The question here is at which strain along [0001] under uniaxial stress the volume per atom of ScSb3Te2Se4 (R3m) reaches 27.43 Å³, within 0.03 Å³. Calculations with PBE+D3(BJ) in VASP 6.6.1 answer it. Keep in mind that we can only run the calculations at -2, -1, 0, +1 and +2 %, so the answer has to be one of those settings.

At 0 %, the starting point, the result is 27.11 Å³.

The current result is too low, and stretching a crystal usually gives it more volume. Putting those two together, the next setting to try was +2 %. It gave 27.44 Å³.

This is close enough to the target of 27.43 Å³, and the search ends after two runs.